To find the thickness of a film with (100) faces that gives ZrAl3 (I4/mmm) a mean nearest-neighbour distance of 2.7703 Å (within 0.0030 Å), I ran UPET with PET-MAD-S 1.6 at several settings. We can only run it at 4, 6, 8 and 10 Å.

I started at 8 Å. That gave 2.8241 Å.

That was above the target, and one run can't show the direction. A second run at 10 Å gave 2.8252 Å.

Wrong direction. I went to the other side, to 4 Å, and got 2.7694 Å.

This lies within the tolerance of the target. The search took three runs.